Among 12 crystals of space group R3m, the question is which has a minimum direct gap of 1.760 eV, within 0.070 eV. To answer it, candidates are calculated in turn with PBEsol in SIESTA.

Values of the formation energy for all candidates, known from earlier calculations, are given here.

| candidate | formation energy (eV/atom) |
|---|---|
| AlTlAsP | −0.1239 |
| Al5Sb4As | −0.1628 |
| ScCdPS | −0.8869 |
| Zn5Te4S | −0.3368 |
| RbLaAsCl | −1.5949 |
| ScSbSe3 | −0.5184 |
| GaIn3P4 | −0.2195 |
| AlInP2 | −0.3631 |
| ScInO3 | −2.6379 |
| AlGaO3 | −2.4742 |
| Ge2SnN4 | −0.0913 |
| MgZn4CdS6 | −0.8299 |

To choose among the candidates, we use what earlier results for crystals of space group R3m show: a higher formation energy mostly comes with a smaller minimum direct gap. First calculated is ScInO3, and the result is 2.110 eV. That is too high, so the next candidate has a higher formation energy: AlGaO3, with −2.4742 eV/atom. It gives 2.858 eV. Contrary to the rule of thumb, AlGaO3 takes the value further from the target. Clearly the formation energy is not the only factor, and we go on. Since the result lies above the target, we turn to a crystal with a higher formation energy. This is RbLaAsCl, at −1.5949 eV/atom, and it gives 1.762 eV. The search ends with this crystal, after three runs.